Problem: for Zn2TeSe (R3m), which biaxial strain in the (0001) plane brings the strain normal to the plane to -2.1 % within 0.2 %? Each trial is a Stillinger-Weber calculation in LAMMPS 22 Jul 2025. The search is restricted to -2.4, -1.2, +1.2 and +2.4 %, since no other settings can be run.

We begin at +1.2 % and obtain -1.0 %.

Because a crystal that is stretched in a plane usually gets thinner across it, a result that is too high calls for +2.4 % next. It gives -2.1 %.

This matches -2.1 % within the tolerance, which ends the search.